**Volume per atom of ScAuSe2 (P3m1) as a function of biaxial strain in the (11-20) plane**

Which biaxial strain in the (11-20) plane gives ScAuSe2 (P3m1) a volume per atom of 25.244 Å³, within 0.050 Å³? Runs with PBEsol in GPAW settle it. Calculations can be done at -1.2, 0, +1.2 and +2.4 % and at no other setting.

At −1.2 % the result is 24.251 Å³. The value so far is too low. Since stretching a crystal usually gives it more volume, the next setting is +1.2 %. It gives 24.875 Å³. A linear estimate from the last two runs puts the target near +2.6 %. The closest setting, +2.4 %, gives 25.213 Å³. Close enough to the target. Search finished after three runs.